The question is which share of O replaced by Se gives Cu2O (Pn-3m) a volume per atom of 13.656 Å³, with a tolerance of 0.500 Å³. Runs with vdW-DF3-opt1 in Quantum ESPRESSO 7.5 settle it. We can run the calculation only at 0, 25, 50, 75 and 100 %.

At 100 %, the starting point, the calculation yields 22.748 Å³. An extreme setting starts the search, and its result exceeds the target. This leaves candidates on one side only. Among them, 75 % comes next and gives 20.129 Å³. The previous step moves toward the target but stops short of it. A run further on, at 25 %, returns 15.013 Å³. A straight line through the two latest runs meets the target near 12 %. The closest setting on offer is 0 %. It returns 12.667 Å³. The settings 0 % and 25 % are neighbours, and the target 13.656 Å³ lies between their results, yet neither result falls within the tolerance. The closer of the two is 0 %, with 12.667 Å³. A straight line between the two results reaches the target at about 11 %.